This search goes through 10 crystals that contain indium to find one with a volume per atom of 22.9 Å³, within 0.7 Å³. The volume per atom is calculated with PBE in VASP, one candidate at a time. The mean atomic mass of each candidate is already known, as listed in the table below.

| candidate | structure | mean atomic mass (u) |
|---|---|---|
| NbInSn2O6 | Amm2 | 54.1 |
| AlIn4As4P | I4mm | 81.7 |
| Sc2GaInN4 | P2/m | 41.3 |
| InAlN2 | P-6m2 | 42.5 |
| Tm2In3Ni6 | R-3c | 94.0 |
| In2Pt8P | P4/mmm | 165.6 |
| GaInBi2 | R-3m | 150.6 |
| In5Sb2As3 | Cm | 104.2 |
| AlInCu2Pt2 | P-6m2 | 109.8 |
| Ga4In2As5N | Cm | 74.8 |

Earlier results for crystals that contain indium show that those with a higher mean atomic mass mostly have a larger volume per atom. We can use this to guide the choice. First on the list is InAlN2, which gives a volume per atom of 13.0 Å³. That falls short, so the next candidate is In5Sb2As3, with a higher mean atomic mass of 104.2 u. Its result is 32.3 Å³. A straight line through the last two results puts the target at a mean atomic mass of about 74.1 u. Among the crystals left, Ga4In2As5N comes nearest (74.8 u), and it gives 23.2 Å³. This is the crystal we were looking for, so the search is finished.